Take SiO2 (rutile). We change its share of Si replaced by Ru until the density of states near the Fermi level is 0.68 states/eV per atom, within 0.02 states/eV per atom. The calculations are PBEsol, done in VASP. There are runs at 25, 50, 75 and 100 %. Those are the only settings we can use.

The search begins at 25 %, which gives 0.20 states/eV per atom. At the extreme setting used first, the computed value is too low. The remaining settings lie on a single side, and 50 % is taken next. It gives 0.34 states/eV per atom.

Still short of the target, though moving the right way. At 75 % we get 0.59 states/eV per atom. The value improved but has not reached the target. So we continue to 100 %, which gives 0.69 states/eV per atom. This is close enough to 0.68 states/eV per atom. We are done, after four runs.